Screening crystals of space group P3m1 for a target mean nearest-neighbour distance

To find which of 12 crystals of space group P3m1 came to a mean nearest-neighbour distance of 2.3516 Å, within 0.0300 Å, candidates were calculated singly in UPET with PET-OMat-S+D3(BJ).

For all candidates, the mean atomic mass was known beforehand:

| candidate | mean atomic mass (u) |
|---|---|
| Ge2Sn2SeS7 | 57.17 |
| CdS | 72.23 |
| Zr3SnSe7S | 81.44 |
| NaLi5Bi2 | 59.46 |
| HgZnTe2 | 130.29 |
| GaAlP2 | 39.66 |
| Zn2BeS3 | 39.33 |
| Al2GaP3 | 36.10 |
| InBSbP | 69.59 |
| MgZn3O4 | 35.56 |
| MgMnTe2 | 83.61 |
| TiSiC2 | 24.99 |

The search was guided by a trend seen earlier for crystals of space group P3m1: where the mean atomic mass was higher, the mean nearest-neighbour distance was mostly larger as well. The first candidate was Zr3SnSe7S, whose mean nearest-neighbour distance came out as 2.6747 Å. Since the value exceeded the target, the next candidate was Ge2Sn2SeS7, with a lower mean atomic mass of 57.17 u. Its result was 2.5179 Å. A linear estimate from the last two results placed the target near a mean atomic mass of 31.43 u. The closest candidate left was MgZn3O4, with 35.56 u, which gave 1.9842 Å. Too low. The search moved to a higher mean atomic mass and chose GaAlP2, at 39.66 u, which gave 2.3575 Å. GaAlP2 met the target with 2.3575 Å, after four runs.